For CdHgS2 (R3m), the share of Cd replaced by Mg was sought at which the mean nearest-neighbour distance equals 2.488 Å, within 0.003 Å. The answer was obtained from PBEsol calculations in the unnamed code. Calculations are restricted to the settings 0, 33.3, 66.7 and 100 %, and no others can be run.

A value of 2.529 Å was obtained from the first run, at 0 %.

Since the first run already used an extreme setting and its value came out too high, the search could only continue in one direction. The next run was made at 33.3 %, which gave 2.499 Å.

The step brought the value closer, but not close enough, so 66.7 % was tried next, further in the same direction. It gave 2.487 Å.

With this result the target of 2.488 Å is reached within the tolerance, and the search was ended after three runs.

An interpolation between the runs places exactly 2.488 Å at about 63.9 %.